# Strain along [111] under uniaxial stress as a means of setting the volume per atom of Si (diamond)

At which strain along [111] under uniaxial stress does the volume per atom of Si (diamond) attain 19.86 Å³, within a tolerance of 0.02 Å³? This question is addressed by MEAM calculations in LAMMPS. The set of settings at which runs were possible comprises -3, -2, -1 and 0 % and no others.

At 0 %, the first result is 19.98 Å³.

The current value is too high. As stretching a crystal usually gives it more volume, the appropriate next setting is −2 %, for which the calculation returned 19.73 Å³.

A linear estimate based on the last two runs places the target near −1.0 %. The closest available setting is −1 %, which yields 19.86 Å³.

The result agrees with the target of 19.86 Å³ within the tolerance, which concludes the search.

The table below lists each of the runs discussed, in the order of execution.

```
strain (%)  volume per atom (Å³)
0                          19.98
−2                         19.73
−1                         19.86
```